## Tuning the in-plane stress of PdPt3Si4 (Pm) by biaxial strain in the (010) plane

We determine the biaxial strain in the (010) plane at which the in-plane stress of PdPt3Si4 (Pm) reaches −2.014 GPa, within 0.400 GPa, using MACE-MPA-0 calculations in MACE. Calculations are available only at -2, -1, +1 and +2 %.

A first run at +2 % returns 4.262 GPa.

The value so far is too high. Since more stretching needs more tensile stress, the next run used +1 %, which gave 2.207 GPa.

A straight line through the two most recent points meets the target near −1.1 %. The run at −1 %, the nearest possible setting, yields −2.278 GPa.

With this, the search for −2.014 GPa is complete after three runs.

All runs are collected in the table below, in the order of execution.

```
strain (%)	in-plane stress (GPa)
2	4.262
1	2.207
-1	-2.278
```